**Screening of crystals of space group P6_3/mmc for a target mean nearest-neighbour distance**

Among 10 crystals of space group P6_3/mmc, one with a mean nearest-neighbour distance of 2.727 Å (tolerance 0.030 Å) is sought. Each candidate is calculated in turn at the r2SCAN+rVV10 level in VASP 6.6.1. Candidates and their known mean atomic masses:

```
candidate  mean atomic mass (u)
VS2                          38
NiSe2                        72
GeC                          42
VTe2                        102
RuSe2                        86
VSe2                         70
Ti3AlC2                      32
Ir                          192
MgAgBO3                      32
CdAuSn                      143
```

Earlier results show that mean nearest-neighbour distances of crystals of space group P6_3/mmc mostly rise with their mean atomic masses. The choice of candidates follows this. NiSe2 is calculated first and gives 2.397 Å. Below target. Next is VTe2, with a higher mean atomic mass (102 u). Result: 2.713 Å. This is the required crystal. The search is complete after two runs.